## Which of the crystals that contain nitrogen has the wanted effective electron mass

Which of 13 crystals that contain nitrogen has an effective electron mass of 0.42 mₑ, within 0.01 mₑ? We calculate the effective electron mass one candidate at a time with r2SCAN in VASP.

We start from the minimum direct gap of the candidates, which earlier calculations provide and the following table shows.

```
candidate           minimum direct gap (eV)
Al5InN6 (P4/mmm)                      4.254
GaIn4BN6 (P3)                         0.611
YAlIn2N4 (I-4m2)                      0.641
Al3GaIn4N8 (P3m1)                     0.913
Y5InN6 (P2/m)                         1.079
Sc4GaIn2N7 (I4mm)                     0.727
GaBPN (P3m1)                          0.748
Al4P3N (P-43m)                        1.003
Sc4InN5 (I4/m)                        1.840
YGaIn4N6 (P3)                         1.056
Al4P3N (R3m)                          0.893
HfGe5N8 (I-4)                         1.883
ScAl2Ga3N6 (P-4m2)                    2.947
```

To choose candidates, we use a trend from earlier results: among crystals that contain nitrogen, a larger minimum direct gap mostly comes with a larger effective electron mass.

A first calculation for GaIn4BN6 yields 0.09 mₑ. The result falls short of the target. Next comes ScAl2Ga3N6, whose minimum direct gap is larger at 2.947 eV, and it yields 0.29 mₑ. Too low, so we turn to a larger minimum direct gap and pick Al5InN6 (4.254 eV). The result is 0.42 mₑ. This meets the target 0.42 mₑ, so this crystal is the one we look for. The search ends after three runs.